The task in this entry is to find, among 17 point defects in crystals that contain selenium, one whose change in volume per atom is −0.47 % within 0.10 %. Each candidate is calculated separately with PBE+D3(BJ) in VASP.

The following table collects the distances to the site's neighbours of the candidates, taken from earlier calculations.

| candidate | crystal structure | defect | mean distance to neighbours (Å) |
|---|---|---|---|
| WMo3TeSe7 | Cm | As-doped, cell of 24 atoms | 2.531 |
| Pt2TeSeS2 | P3m1 | Cl-doped, cell of 24 atoms | 2.582 |
| Mo2TeSeS2 | P3m1 | I-doped, cell of 24 atoms | 2.755 |
| Mo4Se7S | P3m1 | 25% Nb | 2.572 |
| VWSe4 | P-6m2 | Nb-doped, cell of 24 atoms | 2.567 |
| W2TeSe3 | P3m1 | 8.33% As | 2.542 |
| Hf3Se2S4 | Cm | As-doped, cell of 27 atoms | 2.685 |
| Ta2Mo2Se7S | P3m1 | 4.76% As | 2.539 |
| ReSeS | P-1 | 8.33% Cl | 2.562 |
| GaInSeS | P-6m2 | P-doped, cell of 32 atoms | 2.362 |
| TiSnSeS3 | P3m1 | Ga-doped, cell of 24 atoms | 2.465 |
| WMoSeS3 | P3m1 | Nb-doped, cell of 24 atoms | 2.487 |
| Bi3Se4 | R-3m | 6.25% S | 3.005 |
| NbWSeS3 | P3m1 | 25% As | 2.565 |
| Sb4Se3S3 | Pmc2_1 | Te-doped, cell of 40 atoms | 3.084 |
| WSeS | P-6m2 | 8.33% V | 2.416 |
| HfTiSe2S2 | Pm | P-doped, cell of 24 atoms | 2.488 |

In earlier results for point defects in crystals that contain selenium, crystals with a larger distance to the site's neighbours mostly had a larger change in volume per atom. I rely on this when picking the next candidate.

The first candidate is Te-doped Sb4Se3S3, and its change in volume per atom comes out as 0.82 %. Too high. I therefore pick Bi3Se4 with 6.25% S, whose distance to the site's neighbours is smaller at 3.005 Å, and obtain −0.52 %. This is the crystal I was looking for.